This entry looks for the thickness of a film with (010) faces at which Cd4Te2SeS (Cm) has a mean nearest-neighbour distance of 2.5972 Å, within 0.0020 Å. The runs use PBEsol in VASP. The choice of setting is limited to 4.4, 6.6, 8.8 and 11 Å.

The first run, at 8.8 Å, gives 2.5925 Å. This falls short of the target. To learn which way the value moves, the next run is at 11 Å. The result is 2.5981 Å. This is within the tolerance of the target. The search ends.